**Adjusting the share of Mg replaced by Ge to reach a required lattice parameter a of Mg3ZnO4 (Cmmm)**

At which share of Mg replaced by Ge does the lattice parameter a of Mg3ZnO4 (Cmmm) come to 6.261 Å, within 0.030 Å? This was determined from PBE calculations in GPAW 26.7.0. Apart from 0, 33.3, 66.7 and 100 %, no settings are accessible to the runs.

A first calculation was made at 66.7 %, giving 6.351 Å. As the result is too high and the direction is not yet clear from one point, 33.3 % was tried as well. This gives 6.275 Å. That lies within the tolerance, and no further runs were needed.